This section looks for the biaxial strain in the (11-20) plane at which the maximum zone-centre phonon frequency without LO shift of GaN (wurtzite) comes to 666 cm⁻¹ (to within 2 cm⁻¹). The calculations use SevenNet-l3i5 in SevenNet 0.13.0. Runs are possible at -3.6, -2.4, -1.2 and 0 % and at no other settings.

We begin at 0 %, which gives 653 cm⁻¹. With the first run already at an end of the range and its value too low, there was just one direction left to go. Moving that way to -2.4 % gave 681 cm⁻¹. Drawing a straight line through the last two results, we expect the target at about -1.1 %. The nearest setting we can use is -1.2 %. It gives 667 cm⁻¹. Since this is close enough to 666 cm⁻¹, the search ends at this point.

The following table summarises each run in turn, in the order in which the calculations were done.

```
strain (%),"max. phonon at Γ, no LO shift (cm⁻¹)"
0,653
-2.4,681
-1.2,667
```